# The Debye temperature of crystals of space group C2 and the search for a match

Among 14 crystals of space group C2, we look for one with a Debye temperature of 362.7 K, within 20.0 K. The Debye temperature is calculated for one candidate at a time with PBEsol in VASP. Earlier calculations already provide the volume per atom of each candidate, as listed below.

| candidate | volume per atom (Å³) |
|---|---|
| LuScSi2O7 | 11.88 |
| Zn2Si2As3P | 20.67 |
| ZrSi3Ge2N8 | 10.96 |
| MgZnSi2Sb2As2 | 25.33 |
| YAl2Ga2InN6 | 12.62 |
| TaNb3P4 | 15.52 |
| Ga3AsP2O12 | 13.26 |
| Si3Ge2SnN8 | 11.00 |
| Al2Au2SeS3 | 20.84 |
| SiGe2SnO8 | 15.29 |
| MgZn2Cd3S6 | 22.44 |
| Li2Ga2TeS3 | 21.76 |
| Al2Ga2P3Cl3 | 19.89 |
| In3Cu5O4 | 16.15 |

The choice of candidates is guided by what earlier results show for crystals of space group C2: a larger volume per atom usually comes with a lower Debye temperature.

First in line is ZrSi3Ge2N8, with a result of 650.0 K. The result is above the target. Turning to a crystal with a larger volume per atom, we pick Al2Ga2P3Cl3 (19.89 Å³) and get 369.6 K. The value now falls within the accepted range around the target, so this is the crystal the search was after.